Among 13 crystals that contain molybdenum, we seek one with an effective electron mass of 1.53 mₑ within 0.02 mₑ. The effective electron mass is calculated for one candidate at a time with rev-vdW-DF2 in CP2K. For each candidate, the minimum direct gap has been determined in earlier calculations. These values are collected below.

| candidate | minimum direct gap (eV) |
|---|---|
| WMoTeSe3 (P3m1) | 0.7 |
| Mo2Te3Se (P3m1) | 0.8 |
| MoSeS (R3m) | 1.6 |
| WMoS4 (P-6m2) | 1.5 |
| CdMoTeO6 (P-42_1m) | 3.1 |
| WMoTe3S (Pmc2_1) | 0.9 |
| WMoSe3S (P2_1/m) | 1.3 |
| WMoTe2S2 (Cm) | 1.1 |
| MoO3 (Pnma) | 2.6 |
| MoSeS (Pm) | 1.1 |
| W2Mo2Te7Se (P3m1) | 0.6 |
| MoTe2 (P6_3/mmc) | 1.0 |
| MoS2 (R3m) | 1.7 |

Within crystals that contain molybdenum, a larger minimum direct gap has mostly been found together with a larger effective electron mass in previous results, and this observation informs which candidate is examined next. The search starts with MoS2, which gives 0.67 mₑ. The result being too low, the search proceeds to CdMoTeO6, whose minimum direct gap of 3.1 eV is larger. It returns 1.54 mₑ. This identifies the crystal sought, and no further candidates need to be examined.